## Thickness of a film with (001) faces as a handle on the density of states near the Fermi level of Sr2AuC (Cmcm)

Here's the question: at which thickness of a film with (001) faces does the density of states near the Fermi level of Sr2AuC (Cmcm) reach 1.01 states/eV per atom, to within 0.03 states/eV per atom? We answer it with PBEsol calculations in GPAW. Here the choice is fixed in advance: a run is possible at 5, 7.5, 10 and 12.5 Å and at no other setting.

At 12.5 Å, the first calculation comes out at 0.90 states/eV per atom.
Because the first run used an extreme setting and undershot, every remaining candidate lies on the same side. Next up is 7.5 Å, and it comes out at 1.29 states/eV per atom.
Now we've bracketed it somewhere between 7.5 Å and 12.5 Å. The next run is at 10 Å, between the two, and gives 1.01 states/eV per atom.
Close enough to 1.01 states/eV per atom, and the search ends after three runs.

Now lining up the runs in the order they were made gives the following table.

```
thickness (Å)  DOS within 0.2 eV of the Fermi level (states/eV per atom)
12.5                                                                0.90
7.5                                                                 1.29
10                                                                  1.01
```